Selecting one of the crystals that contain oxygen by its mean nearest-neighbour distance

MACE-MPA-0 calculations in MACE are run on 15 crystals that contain oxygen, one at a time, until one shows a mean nearest-neighbour distance of 2.24 Å within 0.02 Å.

The mean atomic mass of each candidate is already known:

```
candidate           mean atomic mass (u)
TiSi2SnO8 (Pm)                     29.23
LaNbGe2O8 (I-4m2)                  42.09
Li5PO (F-43m)                      11.67
Hf2Al2O7 (C2/m)                    47.54
MgCuO2 (Ama2)                      29.96
Mg2Zn3CdO6 (P31m)                  37.76
TaO (rock salt)                    98.47
Ba2IrO4 (I4/mmm)                   75.84
TaSbO4 (Pnna)                      61.12
KHgAs3O6 (R3)                      50.95
MgZnSn2O4 (P4/mmm)                 48.89
SrLaGaO4 (I4mm)                    51.46
Ti2GeSnO8 (R3m)                    34.59
La3Ge2N3O4 (Immm)                  55.67
Ba3Ta2O8 (R-3m)                    69.38
```

Earlier results for crystals that contain oxygen show that those with a higher mean atomic mass mostly have a larger mean nearest-neighbour distance. This guides the choice.

The first calculation, for TaSbO4, gives a mean nearest-neighbour distance of 1.98 Å. The value is too low. Moving to a higher mean atomic mass, we take TaO, whose mean atomic mass is 98.47 u, and obtain 2.23 Å. With this result, the crystal fits the target of 2.24 Å, and no further candidates are needed. The search took two runs.